Among 13 crystals of three elements, we seek one whose bulk modulus is 40.1 GPa within 4.0 GPa, calculating candidates one by one with optB88-vdW in CP2K. From earlier work, the mean nearest-neighbour distance is available for each of the candidates, and is collected in the following table.

```
candidate     structure  mean nearest-neighbour distance (Å)
La2AlSi            Amm2                                 2.90
HfSnS4            P-3m1                                 2.59
ZrPdSn     half-Heusler                                 2.78
Al2SbAs             R3m                                 2.54
InBSb2              R3m                                 2.47
Pt2NCl            P-4m2                                 2.16
SiSnC2            P-4m2                                 2.00
Ge3I5Br            P3m1                                 3.03
CdIBr              P3m1                                 2.91
Hf3SeS5              R3                                 2.55
Mo2SeS3            P3m1                                 2.45
Si7Ge4Sn3            Cm                                 2.46
CaCdAu2         Heusler                                 3.03
```

Earlier results for crystals of three elements show that those with a larger mean nearest-neighbour distance mostly have a lower bulk modulus, and this guides the choice of candidate. For Mo2SeS3, the first crystal calculated, the bulk modulus is 57.4 GPa. As the result exceeds the target, the next candidate should have a larger mean nearest-neighbour distance. Hf3SeS5, with 2.55 Å, yields 41.5 GPa. The target of 40.1 GPa is matched to within the tolerance, and the search among the crystals stops here.